The question for ScNiSb (half-Heusler) is at which pressure its maximum zone-centre phonon frequency without LO shift reaches 281.84 cm⁻¹, within 2.00 cm⁻¹. We answer it with PBEsol calculations in VASP. The setup allows runs at 0, 2.5, 5, 7.5 and 10 GPa only, and nothing in between.

The search begins at 5 GPa, with a result of 265.61 cm⁻¹. That is too low, and one run does not tell us which way to go, so we made a second run at 0 GPa. It gives 247.44 cm⁻¹. From a linear estimate through the last two points, the target lies near 9.5 GPa. We ran the closest available setting, 10 GPa, and obtained 281.53 cm⁻¹. This result is inside the tolerance, so the search is complete.